# A crystal with a chosen minimum direct gap among crystals of space group Amm2

We search 11 crystals of space group Amm2 for one with a minimum direct gap of 1.392 eV within 0.100 eV, calculating the minimum direct gap with PBE in VASP for one candidate at a time. Earlier calculations report the volume per atom of all candidates, and the table below summarises these values.

```json
[
  {"candidate": "NbInGe2O6", "volume per atom (Å³)": 14.77},
  {"candidate": "TaPb2BiO6", "volume per atom (Å³)": 17.91},
  {"candidate": "NaScHf2O6", "volume per atom (Å³)": 13.83},
  {"candidate": "Al4Sb3P", "volume per atom (Å³)": 27.68},
  {"candidate": "SrZrO3", "volume per atom (Å³)": 14.62},
  {"candidate": "NbInSn2O6", "volume per atom (Å³)": 15.19},
  {"candidate": "AlGaIn6S8", "volume per atom (Å³)": 27.31},
  {"candidate": "NbInPb2O6", "volume per atom (Å³)": 15.12},
  {"candidate": "MgCd2SnO4", "volume per atom (Å³)": 15.80},
  {"candidate": "Si14GeSn", "volume per atom (Å³)": 21.41},
  {"candidate": "CaTiSeO2", "volume per atom (Å³)": 16.64}
]
```

Earlier results for crystals of space group Amm2 show that those with a larger volume per atom mostly have a smaller minimum direct gap, and this trend guides the choice among the candidates.

The search begins with Al4Sb3P, which yields 0.322 eV. To bring the value up, we select Si14GeSn, whose volume per atom of 21.41 Å³ is smaller, and obtain 0.631 eV. Since the result is too low, the next candidate has a smaller volume per atom. For TaPb2BiO6 (17.91 Å³), we obtain 2.038 eV. Search terminated without result. From the results so far and the search rule, the sought crystal should have a volume per atom between 17.91 Å³ and 21.41 Å³. None of the untried candidates falls in this interval. Closest value obtained: 2.038 eV, for TaPb2BiO6.